Screening crystals that contain niobium for a wanted transverse speed of sound

Here the search is over 15 crystals that contain niobium for a transverse speed of sound of 3.16 km/s, allowing 0.10 km/s. The calculations are done one at a time with r2SCAN in the unnamed plane-wave code.

The table below lists the volume per atom of each candidate, as known from earlier calculations.

| candidate | structure | volume per atom (Å³) |
|---|---|---|
| NbAl2Ir | P4/mmm | 15.214 |
| HfNb3N4 | P-6m2 | 10.870 |
| NbWC | Pmn2_1 | 13.124 |
| NbRh3 | Cu3Au type | 14.446 |
| NbIrRu2 | P4/mmm | 14.606 |
| NbP | rock salt | 16.255 |
| NbWSi4 | C2/m | 13.998 |
| NbO2 | I4_1/a | 11.756 |
| TaNbW2 | P4/mmm | 16.795 |
| NbMo2 | CdI2 type | 16.309 |
| Ta2NbC3 | I4/mmm | 11.160 |
| Nb3Te4 | P6_3/m | 26.484 |
| HfNbC2 | I4_1/amd | 11.816 |
| NbWSi4 | P4/mmm | 13.979 |
| Nb5VNi2 | P-4m2 | 15.683 |

Earlier results for crystals that contain niobium suggest that a larger volume per atom usually goes with a lower transverse speed of sound, and we use that to guide the choice. First up is HfNb3N4, and its transverse speed of sound is 4.48 km/s. This is too high. Going to a larger volume per atom leads to TaNbW2, at 16.795 Å³, which gives 2.12 km/s. The linear estimate from the last two results is a volume per atom of roughly 14.184 Å³. NbWSi4 (C2/m), with 13.998 Å³, is the closest of those left, and its result is 4.73 km/s. A linear estimate based on the last two results points to a volume per atom of around 15.680 Å³. I took Nb5VNi2, whose volume per atom of 15.683 Å³ is closest, and got 3.17 km/s. With this result the crystal counts as a match for 3.16 km/s, and no further candidates need to be checked.